At what biaxial strain in the (100) plane does the density of Si3Ge (P2/m) come to 3.20 g/cm³, within 0.01 g/cm³? Calculations with Tersoff in LAMMPS answer this. Results are available solely for -2.4, -1.6, -0.8 and 0 %.

Run one, at 0 %, gives 3.16 g/cm³.

The value so far is too low. Since stretching a crystal usually lowers its density, the next run uses -1.6 %, which gives 3.23 g/cm³.

A straight line through the last two runs reaches the target at about -0.91 %, and the nearest available setting, -0.8 %, gives 3.19 g/cm³.

The result matches the target of 3.20 g/cm³ within the tolerance, so the search ends after three runs.